Which strain along [11-20] under uniaxial stress gives MgCdS2 (P3m1) a minimum direct gap of 2.39 eV, within 0.01 eV? We answer this with r2SCAN calculations in VASP 6.6.1. The structures come from an earlier relaxation with PBE. Runs are available at 0, +1.5, +3 and +4.5 % and at no other setting, so the answer must be one of these.

The first run, at 0 %, gives 2.43 eV. Our first choice is the setting at one end of the range, and the result is too high. Only one side is left to search. We continue with +3 %, which gives 2.34 eV. A linear estimate from the last two runs points to about +1.3 %. We run at +1.5 %, the closest setting we have, and get 2.39 eV. With this value inside the tolerance, the search is complete after three runs.